### Crystals of four elements selected by their effective hole mass

We ask which of 12 crystals of four elements has an effective hole mass of 2.5 mₑ, within 0.1 mₑ. The effective hole mass is calculated with PBEsol in VASP, one candidate at a time. Each candidate's band gap is known from earlier calculations. These values are shown below.

```
candidate,band gap (eV)
Ti2SnPbO6 (Fm-3m),1.203
LuYSi2O7 (C2/m),4.699
Mg3CdSe2S2 (Pm),1.968
AlGa4AsP4 (R3m),1.210
MgZn2Pb3Te6 (P3m1),0.380
K2CaSiO4 (I-42m),3.365
KNaLi2Te2 (Pmma),1.999
LaCuTeS (P2_1/c),0.337
SiSnPb2O6 (R-3),1.395
Na3CaLuSe4 (P-43m),2.299
AlGaBN3 (P3m1),2.737
Y4Hf3TiO14 (R-3m),2.929
```

Earlier results give a useful pointer here: among crystals of four elements, those with a larger band gap tend, in most cases, to have a larger effective hole mass as well. The first candidate is MgZn2Pb3Te6, and its effective hole mass comes out as 0.8 mₑ. That falls short of the target, which points to a larger band gap. The next candidate is AlGaBN3 (2.737 eV), and it yields 0.6 mₑ. For AlGaBN3, the value moved the wrong way despite its band gap, which shows that other factors play a part. The search goes on. Being below the target, this result leads us to LuYSi2O7, which has a larger band gap of 4.699 eV. The calculation returns 2.7 mₑ. This is too high, so a crystal with a smaller band gap is chosen next: K2CaSiO4, with a band gap of 3.365 eV. It gives 2.5 mₑ. This crystal is therefore the one being looked for, and the search stops.